**Matching a wanted ionisation energy within a set of films that contain sodium**

We search 12 films that contain sodium for an ionisation energy of 2.886 eV, within 0.200 eV, running LDA in GPAW for one candidate at a time.

From earlier calculations, the mean nearest-neighbour distance of each candidate is already known:

```
candidate        crystal structure                    film  mean nearest-neighbour distance (Å)
NaBiF4(11-20)                 R-3m                   4.0 Å                                2.170
NaLuS2(11-20)                 R-3m                   5.7 Å                                2.599
NaCNO(11-20)                   R3m                   3.5 Å                                1.443
NaLaO2(11-20)                 R-3m                   5.4 Å                                2.297
NaAlSi(100)                      –  8 Å, Al at the surface                                2.656
NaNbSeS(11-20)               P-6m2                   6.8 Å                                2.508
Na2S(110)             antifluorite                  15.8 Å                                2.730
Na3Bi(0001)               P6_3/mmc                  19.2 Å                                3.086
NaF(001)                 rock salt                   6.8 Å                                2.253
NaYF4(11-20)                  R-3m                   3.8 Å                                2.125
NaAlSeS(11-20)                 R3m                   5.4 Å                                2.418
NaTiAsCl(11-20)                R3m                   7.0 Å                                2.565
```

Earlier results for films that contain sodium show that those with a larger mean nearest-neighbour distance mostly have a lower ionisation energy. We use this to guide the choice.

For NaLaO2(11-20), the first crystal calculated, the ionisation energy is 3.608 eV.

That result is too high, so a crystal with a larger mean nearest-neighbour distance comes next: NaAlSeS(11-20), whose mean nearest-neighbour distance is 2.418 Å. It gives 4.755 eV.

NaAlSeS(11-20) does not follow the rule of thumb: its result lies further from the target. Other things besides the mean nearest-neighbour distance matter, and the search continues. With the result above the target, we chose Na2S(110), which had a larger mean nearest-neighbour distance at 2.730 Å, and got 4.826 eV.

The rule of thumb fails for Na2S(110), whose result moved away from the target. The mean nearest-neighbour distance alone does not settle it, so we keep going. Since the value exceeded the target, Na3Bi(0001), with its larger mean nearest-neighbour distance of 3.086 Å, was taken next, giving 3.012 eV.

The search is complete: Na3Bi(0001) gives 3.012 eV, found in four runs.